The aim is to find, among 9 gallium-doped crystals, one whose substitution energy equals 1.273 eV within 0.100 eV. Candidates are calculated one at a time with PBEsol, using VASP 6.6.1. For each candidate, the distance to the site's neighbours from earlier calculations is given below.

| candidate | crystal structure | defect | mean distance to neighbours (Å) |
|---|---|---|---|
| ZrCo2Si2 | I4/mmm | Ga-doped, cell of 25 atoms | 2.314 |
| ZnSnSb2 | I-42d | Ga-doped, cell of 32 atoms | 2.661 |
| Ag3Au | Cu3Au type | Ga-doped, cell of 32 atoms | 2.853 |
| AlInAsP | P3m1 | Ga-doped, cell of 36 atoms | 2.455 |
| Hf2SiSnO8 | I-4m2 | Ga-doped, cell of 48 atoms | 1.809 |
| SiGe | zinc blende | Ga-doped, cell of 32 atoms | 2.422 |
| SrSiO3 | cubic perovskite | Ga-doped, cell of 40 atoms | 1.964 |
| Mg2TiSiO6 | R3 | Ga-doped, cell of 40 atoms | 1.973 |
| PdPtGe | P-62m | Ga-doped, cell of 27 atoms | 2.626 |

Earlier results for gallium-doped crystals show that those with a larger distance to the site's neighbours mostly have a lower substitution energy. This guides the choice of candidates.

We start with Ga-doped Ag3Au, which gives 0.036 eV. To raise the result, we select Ga-doped PdPtGe, with a smaller distance to the site's neighbours of 2.626 Å. Its value is -0.191 eV. With Ga-doped PdPtGe, the result departs further from the target, contrary to expectation. Factors other than the distance to the site's neighbours therefore matter, and we continue. Since the result falls short of the target, the next candidate has a smaller distance to the site's neighbours. This is Ga-doped ZrCo2Si2 (2.314 Å), which gives 1.288 eV. It is the crystal that was looked for, and the search ends here.